Using PBE in VASP, we calculate the volume per atom of 11 crystals that contain nickel one by one until a value of 10.82 Å³, within 0.60 Å³, is found.

Below, each candidate is listed with its known mean atomic mass.

```
candidate              mean atomic mass (u)
NiF3 (R-3c)                           28.92
CoNi2IrSi4 (P2_1/m)                   60.11
PrNi12C6 (R-3m)                       48.28
Mn2Ni3Ag3 (P-4m2)                     76.20
Dy5NiPb3 (P6_3/mcm)                  165.87
SrIn3Ni2Ag6 (P6/mmm)                  99.72
CrFeNi2 (P4mm)                        56.31
ZrHfNi3Pt3 (P6_3/mmc)                128.88
La2In8Ni (P4/mmm)                    114.10
CoNiPd2 (Cmmm)                        82.62
Zr2Ni3Si2Ge2 (Cmce)                   62.22
```

Among crystals that contain nickel, a higher mean atomic mass mostly goes with a larger volume per atom, according to earlier results. The search uses this trend.

SrIn3Ni2Ag6 is calculated first and gives a volume per atom of 21.22 Å³.

This is above the target, so a crystal with a lower mean atomic mass is next: NiF3, with 28.92 u. It gives 11.29 Å³.

This matches the target of 10.82 Å³, so the search ends with this crystal.